Using r2SCAN in VASP 6.6.1, the electron affinity was calculated for one candidate at a time, to find which of 13 films that contain sodium reaches 3.17 eV, within 0.10 eV. The crystal structures were relaxed beforehand with PBEsol, a different method from the one used for the values here.

Below, each candidate is listed with its band gap as found in earlier calculations.

| candidate | crystal structure | film | band gap (eV) |
|---|---|---|---|
| KNaCl2(110) | – | 9 Å, Na at the surface | 4.921 |
| NaLiS2(010) | C2/m | 11.4 Å | 1.407 |
| NaGaTe2(101) | I4/mcm | 7.8 Å | 1.369 |
| Na3P(0001) | P6_3/mmc | 13.2 Å | 0.915 |
| NaBiS2(11-20) | R-3m | 16.1 Å | 1.857 |
| NaLiCl2(110) | P4/mmm | 10.7 Å | 6.231 |
| NaPN2(110) | I-42d | 7.0 Å | 3.328 |
| NaHO(010) | P2_1/m | 5.1 Å | 3.086 |
| KNaI2(11-20) | R-3m | 4.7 Å | 4.387 |
| NaBiTe2(11-20) | R3m | 10.5 Å | 1.195 |
| NaCuSe(100) | P4/nmm | 10.1 Å | 0.498 |
| Na3Sb(0001) | P6_3/mmc | 4.7 Å | 0.990 |
| NaAlSi(100) | – | 8 Å, Al at the surface | 0.187 |

Among films that contain sodium, a larger band gap has mostly gone with a smaller electron affinity in earlier results, and the search uses this. First in line is NaLiS2(010). Its electron affinity is 3.54 eV. That is too high, so a crystal with a larger band gap comes next: NaBiS2(11-20), with a band gap of 1.857 eV. It gives 3.10 eV. The search is finished: this is the crystal that was sought, found after two runs.